Effect of biaxial strain in the plane normal to [001] on the shortest interatomic distance of GeTe (R3m)

Target: a shortest interatomic distance of 2.829 Å for GeTe (R3m), within 0.002 Å. Setting varied: biaxial strain in the plane normal to [001]. Method: PBE in the unnamed code. Only the settings -3.17, -1.56, -0.71 and 0 % can be used here, so any value in between has to be judged from these runs.

A first calculation at 0 % returns 2.852 Å.
At this point the result is too high. It is known that stretching a crystal usually moves its atoms apart. Following that, the next run uses -1.56 %, and the value there is 2.829 Å.
This is acceptably close to the target of 2.829 Å, so the search is complete.